# Biaxial strain in the (11-20) plane as a means to set the volume per atom of ThRu3Si2 (P6/mmm)

This section finds the biaxial strain in the (11-20) plane at which ThRu3Si2 (P6/mmm) has a volume per atom of 17.14 Å³, within 0.03 Å³. The runs use PET-OMat-S in UPET 0.3.1. The available runs are limited to 0, +1, +2 and +3 %.

Starting at 0 %, the value is 16.57 Å³. The result so far is too low. Since stretching a crystal usually gives it more volume, the next setting is +2 %. It gives 16.96 Å³. A linear estimate from the last two runs puts the target near +2.9 %. The closest available setting is +3 %, which gives 17.14 Å³. With this, the target is reached. Three runs were needed in total.